Finding one of the crystals that contain strontium with the wanted effective hole mass

Which of 10 crystals that contain strontium has an effective hole mass of 2.7 mₑ, within 0.1 mₑ? To answer this, we calculated the effective hole mass of the candidates one at a time, with revPBE+D3(BJ) in CP2K. The structures used here were relaxed beforehand with PBEsol. For each of the candidates, the band gap is available from previous calculations, as shown below.

```
candidate           band gap (eV)
Sr2SeSO6 (P-1)              3.481
Ba3SrSi4N8 (Cm)             3.027
Sr2SeSO6 (Pm)               3.799
Sr3MgHF7 (Amm2)             4.595
SrSeO3 (P2_1/m)             3.689
BaSrSi2N4 (Cmc2_1)          2.977
Sr3ZnHF7 (Amm2)             3.030
SrSiN2 (Cmce)               2.787
SrGa2As2 (P2_1/c)           1.051
SrSO3 (P2_1/m)              4.450
```

Within crystals that contain strontium, earlier results show the band gap and the effective hole mass rising together for the most part, with a larger band gap mostly meaning a larger effective hole mass, and this informed the order of the search.

Our starting point was SrSO3, for which the calculation gave 2.2 mₑ.

The result was too low. We therefore chose a candidate with a larger band gap, Sr3MgHF7 with 4.595 eV, and obtained 2.8 mₑ.

This is the crystal that was sought, so the search ended here after two runs.